From 12 crystals of space group Cm, a crystal with a minimum direct gap of 0.628 eV, within 0.100 eV, is to be found. Candidates are calculated singly with r2SCAN in VASP 6.6.1. Known values of the mean atomic mass for all candidates are as follows.

```
candidate    mean atomic mass (u)
Al2GaInSb4                  90.69
ScInC3N6                    25.44
Ga7SbAs7P                   72.83
Al5GaSb2P4                  47.67
Ge3Sn2Te4Se                104.47
CaNbVO6                     31.10
AlGa4InN6                   42.06
Ta2Nb4O15                   46.36
YSc4InN6                    38.97
MgZrO3                      32.71
SiGeN2O                     28.95
MgZn3Cd2O6                  45.10
```

Among crystals of space group Cm, a higher mean atomic mass has mostly been found together with a smaller minimum direct gap in earlier calculations, and the search is guided accordingly.

The first candidate is MgZn3Cd2O6, with a minimum direct gap of 0.955 eV. The result is too high. Al5GaSb2P4, whose mean atomic mass is higher at 47.67 u, follows and gives 0.993 eV. Al5GaSb2P4 does not follow the rule of thumb, as its result moved away from the target. The mean atomic mass thus does not account for everything, and the search is continued. Since the value is too high, Ga7SbAs7P is calculated next for its higher mean atomic mass of 72.83 u. The result is 0.626 eV. The search among the crystals ends here, since this one fulfils the condition.